This part looks for a crystal among 10 crystals of space group Cm whose band gap is 0.224 eV, with a tolerance of 0.040 eV. Candidates are calculated one after the other with PBE, using Quantum ESPRESSO. The crystal structures used here had been relaxed beforehand with a different method, PBEsol. The following table gives the mean atomic mass of all candidates, which is known beforehand.

| candidate | mean atomic mass (u) |
|---|---|
| Y2Sc2InN5 | 45 |
| FeCoB | 42 |
| ZrTiN2O | 37 |
| Y2Sc2AlN5 | 36 |
| Ta3Si3C5 | 62 |
| ScGa2In3As6 | 82 |
| Y2Sc2GaN5 | 41 |
| Ti2TaNbAl8 | 49 |
| Cd3Hg3Te5Se | 138 |
| GaIn2As3 | 87 |

Among crystals of space group Cm, the band gap has mostly been found to decrease as the mean atomic mass becomes higher in earlier results, so this helped decide which candidate to try next. The first candidate is Y2Sc2GaN5, and its band gap comes out as 0.719 eV. Since the result is above the target, a crystal with a higher mean atomic mass is chosen next. This is ScGa2In3As6, whose mean atomic mass is 82 u, and it gives 0.238 eV. This result is close enough to the target of 0.224 eV, so the search ends with this crystal after two runs.